For PbSe (rock salt), we look for the biaxial strain in the plane normal to [111] at which the band gap comes to 0.42 eV, within 0.01 eV. Each run is a calculation with r2SCAN in the unnamed code. Calculations are available only at the following settings: 0, +0.42, +0.83, +1.25, +1.67, +2.08 and +2.5 %.

A first run at 0 % yields 0.67 eV. Since the first run already sat at one end of the range of settings and its value was too high, the remaining candidates all lie on one side of it. Of these, +1.25 % comes next, and it gives 0.54 eV.

A straight line through the last two runs reaches the target at about +2.40 %. The nearest available setting is +2.5 %, which gives 0.42 eV. The result lies within the tolerance, so no further runs are needed.